Identifying a crystal of specified band gap among crystals of space group Imm2

The task is to identify which of 8 crystals of space group Imm2 has a band gap of 0.390 eV, within 0.050 eV. The band gap is calculated with PBE+D3 in SIESTA, one candidate at a time.

The candidates and their volume per atom, as known from earlier calculations, are given in the table below.

```
candidate,volume per atom (Å³)
Al5P4N,18.26
In3SbAsP,30.42
Ga3SbAsP,24.65
Ba3In2S3O3,23.85
Ba3In2Se3O3,25.70
ZnHg2Te3,33.18
Al3SbAsP,24.53
Al3As2P,22.46
```

Earlier results for crystals of space group Imm2 show that those with a larger volume per atom mostly have a smaller band gap. This guides the choice of candidates.

The first calculation, for Al5P4N, gives 0.562 eV. This is too high, so a crystal with a larger volume per atom is taken next. The choice is Al3As2P, with a volume per atom of 22.46 Å³, and it gives 1.474 eV. With Al3As2P, the result moves in the opposite direction to that suggested by the rule of thumb. The volume per atom is clearly not all that counts, and the search continues with the remaining candidates. Since the result is too high, the search moves to a larger volume per atom. The candidate In3SbAsP, whose volume per atom is 30.42 Å³, gives 0.000 eV. The value is below the target. A smaller volume per atom is therefore sought, and Ba3In2Se3O3 (25.70 Å³) is calculated next, giving 0.356 eV. This crystal therefore meets the target of 0.390 eV, and the search concludes after four runs.